We look for a band gap of 5.470 eV, within 0.020 eV, among 8 crystals that contain arsenic. The band gap is calculated with LC-ωPBE in VASP 6.6.1, one candidate at a time. The crystal structures were relaxed beforehand with a different method, HSE06. Here is the mean atomic mass of each candidate. These values are already known.

| candidate | mean atomic mass (u) |
|---|---|
| MgGa2SiAs4 (I-42m) | 61 |
| MgGeAs2 (I-42d) | 62 |
| Mg2Ge2Sb3As (C2) | 79 |
| MgGa2SiAs4 (Aem2) | 61 |
| MgGa2SiAs4 (Ama2) | 61 |
| Mg2Ge2SbAs3 (C2) | 68 |
| MgGeSbAs (P-4) | 73 |
| MgGa2SiAs4 (I-4) | 61 |

Earlier results for crystals that contain arsenic link the two properties the opposite way: a higher mean atomic mass mostly comes with a smaller band gap. This holds for crystals that contain arsenic, and we use it to guide the choice.

1. Our first calculation is for MgGeAs2. It gives 5.845 eV.
2. This is too high, so we go to a crystal with a higher mean atomic mass. That is MgGeSbAs, with 73 u. Its result is 5.474 eV.

The search is over after two runs: this crystal is the one we were looking for.